## Searching crystals of space group Fm-3m for a wanted density

Here the search runs over crystals, not settings: 10 crystals of space group Fm-3m, each calculated in turn with PBEsol in VASP, until one has a density of 16.645 g/cm³ within 0.500 g/cm³. Here are the candidates with their known mean atomic mass:

| candidate | mean atomic mass (u) |
|---|---|
| Ag6HgCl8 | 75.43 |
| K2LiBiI6 | 105.55 |
| CdAu3 | 175.83 |
| TaNb3 | 114.92 |
| CsBa3 | 136.22 |
| AlRe3 | 146.40 |
| Sc6In2CN | 52.54 |
| Sr2TiTaO6 | 50.01 |
| Sr2ZrNbO6 | 45.54 |
| LiSbF6 | 30.34 |

Earlier results show a rule for crystals of space group Fm-3m: if the mean atomic mass is higher, the density is mostly higher too. The choice follows this rule.

Starting with LiSbF6, we get a density of 3.335 g/cm³.

Too low. We pick a crystal with a higher mean atomic mass, AlRe3 (146.40 u), and get 16.995 g/cm³.

This crystal meets the target within the tolerance, and the search ends after two runs.